At which pressure does the lattice parameter c of TiCu (P4/nmm) reach 5.753 Å, within 0.008 Å? PBEsol calculations in VASP answer this. The available settings are 0, 4, 8 and 16 GPa, and no others.

A first calculation at 4 GPa yields 5.798 Å.

So far the result is too high, and pressure usually shortens the lattice parameters. The search therefore moves to 8 GPa and obtains 5.757 Å. The result is close enough to 5.753 Å, and the search ends here.